11 crystals of four elements are candidates. Target band gap: 2.6 eV, within 0.1 eV. Each is calculated in turn with RPBE in Quantum ESPRESSO 7.5. Geometries come from an earlier relaxation with PBEsol. Each candidate with its known mean atomic mass:

```
candidate   structure  mean atomic mass (u)
TiW2Si5Ge        I4mm                    70
Ga4SbAs2P        Pmm2                    73
HfTi2GeO8        C222                    40
AlNiCuRh         Pmm2                    63
Al2Ga2InP5        R3m                    46
Rb2S3N2O3          Pm                    34
ZrHfAl4C5         R3m                    40
Rb2AgSbO4      P2_1/m                    58
Ba2ZrSnSe6     P4/mmm                    96
BaTiB2O6          R-3                    30
Mg4SiSnO8       F-43m                    27
```

Earlier results for crystals of four elements show that those with a higher mean atomic mass mostly have a smaller band gap. This guides the choice. Run 1 is Rb2AgSbO4, with band gap at 1.3 eV. The result is too low, so Rb2S3N2O3 follows, its mean atomic mass lower at 34 u. Result 1.2 eV. The result for Rb2S3N2O3 goes the wrong way. Mean atomic mass does not decide everything. Search goes on. Being below the target, this pointed towards a lower mean atomic mass, so I took Mg4SiSnO8 next, with a mean atomic mass of 27 u, and got 3.4 eV. By a straight line through the last two points, the target lies near 30 u in mean atomic mass. BaTiB2O6 (30 u) is nearest and gives 2.6 eV. This crystal meets the target of 2.6 eV within tolerance. Search ends.